At which pressure does the lattice parameter a of La2AlRuO6 (P4/mmm) reach 5.38 Å, within 0.01 Å? I ran PBE calculations in VASP to find out. Calculations were possible at 0, 5, 10 and 20 GPa, and at no other settings.

First run at 0 GPa: 5.54 Å. The value so far is too high. Since pressure usually shortens the lattice parameters, the next run goes to 5 GPa, which gives 5.49 Å. The last two runs, joined by a straight line, hit the target at roughly 16.0 GPa. 20 GPa is the nearest setting I can use, and it gives 5.37 Å. Close enough to the target of 5.38 Å. Done after three runs.